Share of Li replaced by Cs needed for a given shear modulus of LiF (rock salt)

The question is at which share of Li replaced by Cs the shear modulus of LiF (rock salt) reaches 55.0 GPa, within 2.0 GPa. Calculations with PET-OMAD-S in UPET 0.3.1 answer it. Runs are available only at 0, 25, 75 and 100 %.

Run one is at 75 % and gives 12.7 GPa. This is too low. One run does not show which way to go, so a second run is made at 100 %. It gives 11.1 GPa. The last change took the value further from the target. The next setting is 25 %. There the value is 19.4 GPa. The result is closer but not yet there. A run further on, at 0 %, gives 56.2 GPa. The search finished after four runs. The last result is within the tolerance.